Finding the biaxial strain in the (001) plane that gives Ta2O5 (Cmmm) a chosen volume per atom

The question was at which biaxial strain in the (001) plane the volume per atom of Ta2O5 (Cmmm) reached 14.201 Å³, within 0.030 Å³. We answered it with PET-MAD-S 1.6 calculations in UPET 0.3.1. The available settings were 0, +0.75, +1.5 and +2.25 %. No others could be used.

The search began at 0 %, which gave 13.786 Å³. We had a value that was too low. The physics was clear: stretching a crystal usually gives it more volume. So +0.75 % came next. Its result was 13.981 Å³. From the last two runs, a straight line gave about +1.60 %. We took +1.5 %, the closest available. It gave 14.180 Å³. This lay within the tolerance of the target, so we stopped.

The table below lists all runs in the order they were made.

```
strain (%)  volume per atom (Å³)
0                         13.786
0.75                      13.981
1.5                       14.180
```